Screening crystals that contain titanium for a target shear modulus

Out of 8 crystals that contain titanium, the goal is one with a shear modulus of 121 GPa, within 2 GPa. Candidates are calculated one after another with PET-OMat-S in UPET.

For each candidate, the formation energy is known from earlier work. The table lists them.

```
candidate     structure  formation energy (eV/atom)
TiNb4N5            C2/m                       −1.11
TiIn6W             C2/m                        0.26
Ti2AlNi2Sb          R3m                       −0.57
Ti4Nb4Si5Ge3         Pm                       −0.40
HfTiCuAs3          Pmm2                       −0.57
TiVMnNi            P4mm                       −0.27
TiNbAl2Co4        P-4m2                       −0.30
TiNbAlMo          F-43m                       −0.22
```

Looking at earlier results for crystals that contain titanium, the ones with a higher formation energy mostly show a lower shear modulus, so the formation energy serves as a guide in the choice.

1. Starting with Ti4Nb4Si5Ge3, the result is 53 GPa.
2. Too low. A lower formation energy should help, so TiNb4N5 is next, with a formation energy of −1.11 eV/atom, and it gives 120 GPa.

So this crystal is the one, found after two runs.